For LiInO2 (R-3m), the minimum optical phonon frequency depends on the strain along [0001] under uniaxial stress. Using PBEsol in VASP, we search for the strain along [0001] under uniaxial stress that gives 124.61 cm⁻¹, within 2.00 cm⁻¹. Consider only -1.5, -0.75, 0, +0.75 and +1.5 %, since runs at any other setting are not possible here.

A first calculation at 0 % gives 114.10 cm⁻¹.

The value is below the target, and a single point gives no direction. We therefore try +0.75 %, which gives 105.72 cm⁻¹.

The line through the two most recent results meets the target at roughly -0.94 %. Rounded to an available setting, this is -0.75 %, giving 121.93 cm⁻¹.

We proceed further, to -1.5 %, because the previous step fell short. It gives 129.49 cm⁻¹.

The target 124.61 cm⁻¹ is bracketed by the adjacent settings -1.5 % and -0.75 %, but no setting gives a result within the tolerance. Of the two, -0.75 % is closer, at 121.93 cm⁻¹. A linear estimate places the target at about -1.02 %.